Calculations with modified Tersoff in LAMMPS are used to find the biaxial strain in the (110) plane that brings the minimum optical phonon frequency of Si (diamond) to 590.55 cm⁻¹ within 4.00 cm⁻¹. Calculations are available only at the following settings: -1.5, -0.75, +0.75 and +1.5 %.

An initial run is made at -1.5 % and gives 625.32 cm⁻¹. With the first run at the limit of the range giving too high a value, the remaining settings all lie on one side of it. Of these, -0.75 % is taken next. The result is 622.61 cm⁻¹. The change was in the correct direction but insufficient, so the search continues further to +1.5 %, where the value is 583.88 cm⁻¹. The target lies between the results at -0.75 % and +1.5 %, so the next run is made at +0.75 %, between the two. It gives 602.64 cm⁻¹. The target of 590.55 cm⁻¹ lies between the results for the neighbouring settings +0.75 % and +1.5 %, but neither result is within the tolerance. The closest is +1.5 %, with 583.88 cm⁻¹. A straight line between the two results reaches the target at about +1.23 %.